We search 8 crystals of space group C2/m that contain nitrogen for one with a band gap of 0.95 eV within 0.10 eV, calculating the band gap with AM05 in SIESTA for one candidate at a time. All crystal structures are relaxed beforehand with PBEsol. The table below lists the mean atomic mass of each candidate, which is known beforehand.

| candidate | mean atomic mass (u) |
|---|---|
| Y2Sc3N5 | 38.3 |
| HfTi5N6 | 41.8 |
| Sc3Al2N5 | 25.9 |
| GaAl3N4 | 25.8 |
| Hf5Ti3N8 | 71.8 |
| ScAl6GaN8 | 24.3 |
| Sc3Ga2N5 | 34.4 |
| SiGe3Sn2N8 | 42.5 |

Earlier results for crystals of space group C2/m that contain nitrogen show that those with a higher mean atomic mass mostly have a smaller band gap, and this trend guides the choice among the candidates. We start with Hf5Ti3N8, whose band gap comes out at 0.00 eV. Since the result is too low, the next candidate has a lower mean atomic mass. For SiGe3Sn2N8 (42.5 u), we obtain 0.91 eV. This crystal therefore matches the target of 0.95 eV, and the search stops after two runs.